To find which of 11 crystals that contain palladium has a mean nearest-neighbour distance of 2.393 Å within 0.020 Å, I calculated the mean nearest-neighbour distance for one candidate at a time with PBE in CP2K. The mean atomic mass is already known for every candidate, as listed below.

\begin{tabular}{lr}
\hline
candidate & mean atomic mass (u) \\
\hline
PdMoGe2 (P2\_1) & 87 \\
AlPd2Ir2As (P4mm) & 117 \\
Li2PdH4 (I4/mmm) & 18 \\
PdRuSi (P-62m) & 79 \\
MgPd3 (Cmmm) & 86 \\
PdSi (I-4m2) & 67 \\
NiPdSiGe (P4mm) & 66 \\
PdPt3SiGe3 (Pm) & 117 \\
LaPd5 (P6/mmm) & 112 \\
LaPd2P2 (I4/mmm) & 83 \\
Pd2Si (antifluorite) & 80 \\
\hline
\end{tabular}

Among crystals that contain palladium, a higher mean atomic mass has mostly gone together with a larger mean nearest-neighbour distance in earlier results, and we can use that to pick candidates.

1. For MgPd3, the first one tried, the mean nearest-neighbour distance is 2.774 Å.
2. That is too high, so the next candidate should have a lower mean atomic mass: NiPdSiGe, with 66 u. It gives 2.393 Å.

So this crystal is the one, found after two runs.